**A search among films with (001) faces that contain cobalt for a specified density of states near the Fermi level**

Which of 13 films with (001) faces that contain cobalt has a density of states near the Fermi level of 1.004 states/eV per atom, within 0.030 states/eV per atom? The density of states near the Fermi level is calculated for one candidate at a time with r2SCAN in the unnamed code. Values of the mean nearest-neighbour distance, known from earlier calculations, are listed for all candidates below.

| candidate | crystal structure | film | mean nearest-neighbour distance (Å) |
|---|---|---|---|
| Al2CoNi(001) | P2_1 | 9.1 Å | 2.359 |
| CoNi2RuSi2Ge2(001) | – | 9 Å, Ru at the surface | 2.347 |
| Co2PtSi6(001) | Immm | 11.5 Å | 2.289 |
| AlCo(001) | P2_13 | 11.5 Å | 2.361 |
| CoNiSi2(001) | P2_1 | 4.5 Å | 2.264 |
| HfCo4Ge6(001) | I-42m | 4.3 Å | 2.385 |
| CoNi2IrSi2Ge2(001) | – | 9 Å, Ir at the surface | 2.321 |
| CoNi3Si4(001) | – | 11 Å, Co at the surface | 2.246 |
| CoMo2S4(001) | C2/m | 10.8 Å | 2.265 |
| CoNi2PtSi2Ge2(001) | – | 9 Å, Pt at the surface | 2.355 |
| CoNi4Si5(001) | – | 14 Å, Co at the surface | 2.252 |
| Al2Co(001) | I4/mmm | 8.3 Å | 2.473 |
| FeCo4Ni4(001) | I4/mmm | 6.9 Å | 2.429 |

For films with (001) faces that contain cobalt, previous results indicate that the density of states near the Fermi level is mostly higher where the mean nearest-neighbour distance is larger. The choice of candidates is guided accordingly.

The search starts with CoNi4Si5(001), and the result is 0.273 states/eV per atom. The result is too low, so a crystal with a larger mean nearest-neighbour distance is taken next: FeCo4Ni4(001), with a mean nearest-neighbour distance of 2.429 Å. It gives 1.016 states/eV per atom. With this result inside the tolerance, the crystal is identified and the search stops.